Runs at different values of the strain along [001] under uniaxial stress were performed with vdW-DF3-opt1 in Quantum ESPRESSO in order to bring the volume per atom of ZnS (zinc blende) to 19.40 Å³, within 0.01 Å³. Runs are possible at -2, -1, 0, +1 and +2 % only, and no other settings were considered.

At 0 %, a value of 19.30 Å³ is obtained.

Because stretching a crystal usually gives it more volume, and the current value is too low, the search was moved to +1 %. There, 19.34 Å³ was obtained.

The straight line through the two latest values crosses the target at roughly +2.5 %. Accordingly, +2 % is chosen as the nearest available setting, and 19.39 Å³ is obtained.

Since the deviation from 19.40 Å³ is within the tolerance, this setting was accepted and the search was terminated after three runs.